### Worked example: tuning the work function of Ga3Co (P4_2/mnm) through the thickness of a film with (100) faces

For Ga3Co (P4_2/mnm), we look for the thickness of a film with (100) faces at which the work function comes to 4.468 eV, allowing a deviation of 0.004 eV. Each run uses PBE in VASP 6.6.1. Calculations are available only at the following settings: 6.3, 9.4, 12.5 and 15.7 Å.

We begin at 9.4 Å and obtain 4.374 eV. One run cannot show whether to increase or decrease the setting, and the value is too low. At 15.7 Å we obtain 4.478 eV. Since the target falls between the values at 9.4 Å and 15.7 Å, the next run is at 12.5 Å, between the two. The result is 4.468 eV. Here the result meets the target within the tolerance, and the search is complete after three runs.